At which biaxial strain in the (001) plane does the volume per atom of ZnIn2Te4 (I-4) reach 32.016 Å³, within 0.030 Å³? LDA calculations in VASP 6.6.1 are used to find out. No settings other than -1, -0.5, 0, +0.5 and +1 % can be run.

We start at −1 % and obtain 31.408 Å³. Because stretching a crystal usually gives it more volume, a value that is too low points to 0 % as the next setting. That run gives 31.724 Å³. A straight line through the last two runs reaches the target at about +0.92 %. The nearest available setting is +1 %, which gives 32.018 Å³. That matches the target of 32.016 Å³ within the tolerance, and the search stops here.